## Finding the right biaxial strain in the (001) plane for a target minimum direct gap of Si5GeN8 (Pm)

The question here: at what biaxial strain in the (001) plane does the minimum direct gap of Si5GeN8 (Pm) reach 4.739 eV, within 0.010 eV? We answer it with r2SCAN calculations in VASP. In this set of calculations, runs are possible at -2, -1, 0, +1 and +2 % and nowhere in between.

At 0 %, the first result is 4.830 eV. That is too high, and one run cannot tell us which way to go, so we try +1 % next. It gives 4.736 eV. That is within the tolerance, so the search ends here after two runs. Between the runs, interpolation suggests 4.739 eV is reached precisely at about +0.97 %.